Runs with PBEsol in GPAW determine at which biaxial strain in the (110) plane the minimum direct gap of SiGeSn2O8 (I-4) comes to 1.55 eV, within 0.01 eV. Calculations are available only at -0.8, 0, +0.8 and +1.6 %.

Starting at 0 %, the result is 1.63 eV.

Since the value is too high and one point gives no direction, +1.6 % is tried next, giving 1.48 eV.

Fitting a straight line to the last two runs puts the target near +0.85 %. At +0.8 %, the nearest available setting, the result is 1.55 eV.

At +0.8 %, with 1.55 eV, the target is met. In total, three runs were needed.